This section seeks the biaxial strain in its plane that brings the mean nearest-neighbour distance of GaSbTeSe2 (single layer) to 2.784 Å within 0.003 Å, using a series of PET-MAD-S 1.6 calculations in UPET. The set of settings at which calculations were possible is limited to 0, +1.5, +3 and +4.5 %.

At 0 %, the initial run yields 2.733 Å. The search has so far produced a value that is too low. As stretching a crystal usually moves its atoms apart, the next run is made at +1.5 %, which returns 2.750 Å. On a linear estimate from the last two points, the target should be reached at roughly +4.5 %. At +4.5 %, the nearest setting available, the calculation gives 2.785 Å. With 2.785 Å at +4.5 %, the target of 2.784 Å is reached within the tolerance after three runs in total.

A summary of all runs, in the sequence in which they were made, is provided below.

```
strain (%)	mean nearest-neighbour distance (Å)
0	2.733
1.5	2.750
4.5	2.785
```